We want the biaxial strain in the (100) plane at which Ag2SO4 (Fddd) has a minimum direct gap of 2.001 eV, give or take 0.005 eV. The runs below use r2SCAN in VASP. The settings available are -3, -2, -1 and 0 %. No other values can be run.

The run at -2 % is the starting point, and it yields 1.969 eV.
This falls short of the target. To find out which way to move, the next run is at -1 %, and it comes out at 1.938 eV.
The linear estimate through the last two runs is about -3.0 %. Running the nearest setting, -3 %, gives 1.998 eV.
That meets the target within the tolerance, and the search ends here.